This brief records a search among 15 crystals that contain boron for a longitudinal speed of sound of 9.5 km/s (tolerance 0.2 km/s). Each candidate is calculated in turn with Quantum ESPRESSO at the PBEsol level. The candidates and their mean atomic mass, which is already known, are given below.

```
candidate          mean atomic mass (u)
Ba2CaB2O6 (R-3m)                     39
MgTiB4 (Pmmm)                        19
BSb (zinc blende)                    66
B4SbP3 (P-43m)                       32
Al3BP2N2 (P-4m2)                     23
MgB2C2 (P-3m1)                       14
BP (wurtzite)                        21
LaRu3B2 (P6/mmm)                     77
GaB2P3 (Imm2)                        31
BAs (zinc blende)                    43
GaBSbAs (R3m)                        69
Zr2NbB6 (R-3m)                       38
CaB6 (Pm-3m)                         15
AlB2AsP2 (I-4m2)                     31
B2AsP (P-4m2)                        32
```

For crystals that contain boron, previous results indicate that the longitudinal speed of sound is mostly lower where the mean atomic mass is higher. The choice of candidates is guided accordingly.

1. Calculation begins with Ba2CaB2O6, which gives 4.9 km/s.
2. The value lies below the target. Moving to a lower mean atomic mass, the next choice is MgB2C2 (mean atomic mass: 14 u), with the result 12.3 km/s.
3. On a linear estimate from the last two results, a mean atomic mass of roughly 23 u is required. The nearest remaining candidate is Al3BP2N2, at 23 u, which yields 9.7 km/s.

This candidate satisfies the target within the tolerance, which completes the search after three runs.